A crystal with a band gap of 2.00 eV within 0.08 eV is sought among 13 crystals of space group P-3m1. The calculations, performed one candidate at a time, employ optB88-vdW in VASP 6.6.1. The crystal structures entering these calculations had been optimized with PBE. The following table gives the known mean atomic mass for all candidates.

```
candidate	mean atomic mass (u)
Ti2CN	30.4
AlGaIn2O4	48.8
SrCaMg2H8	15.4
Cr2NiO3	35.1
Li2HfN2	44.1
Cs2MgTiBr6	81.7
MgCu2SiSe4	61.9
SnPb2Te2Se	144.5
SrMg2FeH8	16.7
SrMg2SnH8	21.9
SrMg2CdH8	21.4
Cs2CoNiCl6	59.6
MnFeSe2	67.2
```

Earlier results for crystals of space group P-3m1 show that those with a higher mean atomic mass mostly have a smaller band gap. This tendency guides the choice of candidates.

The initial candidate, AlGaIn2O4, returns a band gap of 0.00 eV. With the result too low, SrCaMg2H8 is selected for its lower mean atomic mass (15.4 u). Its calculated value is 2.46 eV. The linear estimate based on the preceding two results gives a mean atomic mass of roughly 21.6 u. We therefore calculate SrMg2CdH8 (21.4 u), the closest remaining candidate, and obtain 1.94 eV. Its result meets the target of 2.00 eV, so this is the crystal that was looked for.